Out of 10 crystals of space group P3m1 that contain selenium, we want the one with an effective hole mass of 0.275 mₑ, within 0.008 mₑ. Candidates are calculated in turn with PBEsol, using GPAW. Earlier calculations provide the band gap for every candidate, listed in the following table.

\begin{tabular}{lr}
\hline
candidate & band gap (eV) \\
\hline
MgCd3SeS3 & 1.0 \\
Mg2Zn4Te3Se3 & 0.7 \\
Zn2BeSeS2 & 1.9 \\
Zn5PbSe6 & 0.5 \\
BeCd3Se2S2 & 0.8 \\
Mg5HgSe2S4 & 1.3 \\
Mg6TeSe4S & 1.3 \\
Zn6Cd2SeS7 & 1.3 \\
Zn2Cd2Te2SeS & 0.6 \\
Zn6Te2SeS3 & 0.3 \\
\hline
\end{tabular}

We can use what is known for crystals of space group P3m1 that contain selenium. In earlier results, those with a larger band gap mostly had a larger effective hole mass, so that is how we pick.

For Zn2Cd2Te2SeS, the first candidate, the effective hole mass is 0.204 mₑ.

Too low. We move to a larger band gap and take MgCd3SeS3, with 1.0 eV, which gives 0.366 mₑ.

From the last two results, a straight line gives a band gap of about 0.8 eV. Closest among the rest is BeCd3Se2S2 at 0.8 eV, which gives 0.331 mₑ.

Above the target, so a smaller band gap is next: Mg2Zn4Te3Se3 with 0.7 eV. Result: 0.277 mₑ.

The search stops with this crystal, since it is the one we were looking for.